**On the choice of biaxial strain in the (111) plane for a given strain normal to the plane of PbS (rock salt)**

The question addressed is which biaxial strain in the (111) plane brings the strain normal to the plane of PbS (rock salt) to 2.64 %, within 0.30 %. Answers are obtained from PET-OMAD-S calculations carried out in UPET. Calculations are available only at the following settings: -2, -1, +1 and +2 %.

A first calculation is made at +1 % and returns -1.29 %.

The result up to this point is too low. Given that a crystal that is stretched in a plane usually gets thinner across it, the setting -2 % is examined next. It gives 2.54 %. This agrees with the target of 2.64 % within the tolerance, and the search ends after two runs.